Find the pressure for which the lattice parameter b of Bi2Se3 (Pnma) is 4.06 Å, to within 0.01 Å. The lattice parameter b comes from PET-OMAD-S calculations in UPET. The available settings are 0, 1.5, 3 and 6 GPa. There are no runs at any other setting.

We start at 6 GPa. That gives 3.97 Å. Current value: too low. The physics says that pressure usually shortens the lattice parameters, so the next setting is 3 GPa, and it yields 4.03 Å. A linear estimate from the last two runs gives about 1.5 GPa. The closest available setting is 1.5 GPa, and it gives 4.06 Å. So 1.5 GPa is the answer, with 4.06 Å. We needed three runs.